## Finding the strain along [001] under uniaxial stress that gives LuYSi2O7 (C2) a wanted transverse strain

Here we search for the strain along [001] under uniaxial stress that gives LuYSi2O7 (C2) a transverse strain of 0.44 %, within 0.05 %, using PET-MAD-S 1.6 in UPET. Only the settings -1.6, -0.8, +0.8 and +1.6 % are available for runs.

The first run, at -1.6 %, gives 0.54 %. The current value is too high. Since a crystal that is stretched in one direction usually shrinks across it, we choose +0.8 %, and the result is -0.27 %. Between -1.6 % and +0.8 % the result crosses the target. At -0.8 %, inside that range, it is 0.27 %. The target of 0.44 % lies between the results for -1.6 % and -0.8 %, yet both miss the tolerance. We therefore report -1.6 %, the closer one, with 0.54 %. Drawing a line between the two results, we would reach the target near -1.30 %.